Goal: a formation energy of -1.4799 eV/atom, within 0.0500 eV/atom, among 14 crystals that contain chlorine. Candidates are run singly with PET-MAD-S 1.6 in UPET.

For each candidate, the mean nearest-neighbour distance is available from earlier calculations. The values are as follows.

```
candidate                   mean nearest-neighbour distance (Å)
BaHfNCl (R3m)                                              2.52
Rb2BrCl (P4/mmm)                                           3.48
ZnSiCl6 (P3)                                               2.21
K2HgCl2F2 (I4/mmm)                                         2.40
K3BrCl2 (P-6m2)                                            3.18
CsK3Cl4 (Pm-3m)                                            3.27
Cd3Br3ClF2 (Fmm2)                                          2.40
Cs2PtCl5F (I4mm)                                           2.53
In2BrCl (P4/mmm)                                           3.35
Rb4HCl3 (P4/mmm)                                           3.20
NaLiICl (P4/mmm)                                           2.87
NaAgCl2 (Pmmn)                                             2.79
CsCdCl3 (cubic perovskite)                                 2.85
Cu4BN2Cl (P4/mmm)                                          1.87
```

Among crystals that contain chlorine, a larger mean nearest-neighbour distance has mostly gone with a lower formation energy in earlier results. The search uses this to choose candidates.

ZnSiCl6 is calculated first and gives -1.1253 eV/atom. The result is above target. Next is BaHfNCl, with a larger mean nearest-neighbour distance of 2.52 Å, giving -1.4719 eV/atom. That meets the target within the tolerance. This crystal is the one sought, and the search ends here.